We search 16 crystals that contain silver for an elastic constant C12 of 28.6 GPa, allowing 3.0 GPa either way. One candidate at a time, the elastic constant C12 is calculated with PBE in VASP. Earlier calculations give us a starting point: the formation energy of each candidate, shown in the table below.

```
candidate      structure  formation energy (eV/atom)
CrAgS2               R3m                       −0.48
KAgSiF6            F-43m                       −2.65
Sc2AgAu          Heusler                       −0.56
InAg3         Cu3Au type                       −0.04
LiAgF2              P3m1                       −1.93
InCuAgPd            P3m1                        0.00
MnAgSi      half-Heusler                        0.37
In3NiAg             P3m1                       −0.05
Ni2AgSn          Heusler                       −0.06
Ag2Sn3             P-3m1                        0.07
CuAgBr2              R3m                       −0.36
Cs2GaAgCl6         P-3m1                       −1.39
AlAgTe2            P-3m1                       −0.19
AgSb3         Cu3Au type                        0.29
Co2Ag          CdI2 type                        0.28
Al2CuAgO4          P-6m2                       −2.03
```

When choosing among crystals that contain silver, it helps that a higher formation energy has mostly gone with a higher elastic constant C12 in earlier results for such crystals. We let this guide the search.

Our first calculation is for Sc2AgAu, with a result of 79.9 GPa. The result is above the target. We therefore move to a lower formation energy and try Al2CuAgO4 (−2.03 eV/atom), which gives 74.6 GPa. Too high. The next candidate should have a lower formation energy, so we pick KAgSiF6, with −2.65 eV/atom, and get 29.9 GPa. With that, this crystal meets the target of 28.6 GPa, and no further candidates need checking.